# Selection of crystals that contain gallium by estimated Vickers hardness

The aim was to find which of 10 crystals that contain gallium had an estimated Vickers hardness of 5.1 GPa, within 0.4 GPa. The estimated Vickers hardness was calculated for one candidate at a time with LDA in CP2K 2026.2.

Before the search, the formation energy of each candidate was already known from earlier calculations:

| candidate | structure | formation energy (eV/atom) |
|---|---|---|
| Al2GaIn3P6 | P3m1 | −0.362 |
| GaN | zinc blende | −0.804 |
| GaB3P4 | P-43m | −0.250 |
| Al2GaSb2As | Cm | −0.254 |
| Ga7AsP6 | R3m | −0.409 |
| Al3Ga3Sb2As3P | P31m | −0.334 |
| Ga2InAs2P | I-4m2 | −0.287 |
| Al2GaInSb2As2 | Pm | −0.238 |
| AlGaInP3 | P3m1 | −0.399 |
| Ga3As2P | Imm2 | −0.358 |

In earlier results for crystals that contain gallium, those with a higher formation energy mostly had a lower estimated Vickers hardness, and this trend guided the search. The search began with GaN, whose estimated Vickers hardness came out as 16.6 GPa. The result was above the target, and the next candidate was chosen with a higher formation energy. This was AlGaInP3 (−0.399 eV/atom), which gave 6.8 GPa. A linear estimate from the last two results placed the target near a formation energy of −0.329 eV/atom. The closest remaining candidate was Al3Ga3Sb2As3P, at −0.334 eV/atom, which gave 6.1 GPa. A straight line through the last two results put the target at a formation energy of about −0.241 eV/atom. Of the crystals left, Al2GaInSb2As2 came nearest (−0.238 eV/atom), and it gave 5.0 GPa. This crystal satisfied the target within the tolerance, and no further candidates were checked.